# Finding the pressure that gives TaRuS4 (P2_1/c) a chosen lattice parameter c

Using PBE in Quantum ESPRESSO, we vary the pressure for TaRuS4 (P2_1/c) until its lattice parameter c comes to 5.6796 Å, within 0.0090 Å. Only the settings 0, 5, 10 and 15 GPa are available for runs.

The search begins with a run at 0 GPa, which gives 5.8718 Å.
So far the result is too high, and pressure usually shortens the lattice parameters. That points to 10 GPa as the next setting. It gives 5.7369 Å.
A straight line through the last two runs reaches the target at about 14.2 GPa. The nearest available setting is 15 GPa, which gives 5.6820 Å.
That meets the target: at 15 GPa, the result is 5.6820 Å, after three runs in all.